# Search over biaxial strain in the (100) plane for a target volume per atom in AlGaInSb3 (Imm2)

At which biaxial strain in the (100) plane does the volume per atom of AlGaInSb3 (Imm2) come to 31.3 Å³, within 0.1 Å³? Calculations with PET-OMat-S in UPET are used to answer this. Runs are possible at -2, -1, 0, +1 and +2 % only, so the answer has to be one of these settings.

At 0 %, the first run yields 32.2 Å³. With the value too high, the choice of the next setting follows from the fact that stretching a crystal usually gives it more volume. It is -2 %, with a result of 31.3 Å³. This is within the tolerance, and the search ends after two runs.